Search among crystals of space group Pmmm for a set Young's modulus

Task: find which of 10 crystals of space group Pmmm has a Young's modulus of 64 GPa, within 10 GPa. The Young's modulus is calculated for one candidate at a time, with PET-MAD-S 1.6 in UPET 0.3.1.

From earlier calculations, the mean nearest-neighbour distance of every candidate is known. It is listed below.

```
candidate,mean nearest-neighbour distance (Å)
AlAuPt10As2,2.5798
NbVSi2,2.5379
CdHg2SnSe4,2.8685
TiTa2NbAl12,2.7073
Ta3Al5,2.7415
NbVSiGe,2.5714
TiTaSi2,2.5803
Nb8C3N5,2.1921
CsPbICl2,3.1361
ScInN2,2.2595
```

Earlier results for crystals of space group Pmmm show that a larger mean nearest-neighbour distance mostly goes with a lower Young's modulus. This guides the choice.

We start with CsPbICl2. Result: 14 GPa.

Below target. Next candidate: CdHg2SnSe4, whose mean nearest-neighbour distance is smaller at 2.8685 Å. Result: 60 GPa.

The target was 64 GPa. This crystal meets it, so the search stops.